# Screening crystals that contain molybdenum by formation energy

This search goes through 11 crystals that contain molybdenum to find one whose formation energy is −0.428 eV/atom, within 0.020 eV/atom. Candidates are run one at a time with PBEsol in GPAW.

Earlier calculations give the volume per atom of each candidate, listed in the table below.

| candidate | structure | volume per atom (Å³) |
|---|---|---|
| W2MoSi5Ge | Cm | 13.63 |
| VMoN2 | Pnnm | 9.16 |
| Mo3Si | Pm-3n | 14.37 |
| TiMo2 | I4/mmm | 15.32 |
| W2MoSi6 | Fmmm | 13.38 |
| WMo3N4 | P-3m1 | 9.83 |
| Ta2Nb3Mo | P-3m1 | 17.11 |
| NiMo5 | P-6m2 | 14.74 |
| NiPd2Mo2Si4 | P3m1 | 15.38 |
| W4Mo | R-3m | 15.63 |
| Ti2Cu5AgMo2 | P4mm | 13.81 |

In earlier results for crystals that contain molybdenum, the formation energy has mostly been higher where the volume per atom is larger, so the volume per atom serves as a guide for picking candidates. Our first calculation, for NiMo5, gives a formation energy of 0.333 eV/atom. Since the value is too high, we pick VMoN2, whose volume per atom is smaller at 9.16 Å³. The calculation gives −0.919 eV/atom. The result is below the target. We move to a crystal with a larger volume per atom, W2MoSi6 at 13.38 Å³, and obtain −0.493 eV/atom. A straight line through the last two results puts the target at a volume per atom of about 14.02 Å³. Of the candidates left, Ti2Cu5AgMo2 comes nearest (13.81 Å³), and it gives 0.060 eV/atom. The result is above the target. We move to a crystal with a smaller volume per atom, W2MoSi5Ge at 13.63 Å³, and obtain −0.419 eV/atom. That settles it after five runs: this crystal is the one we were looking for.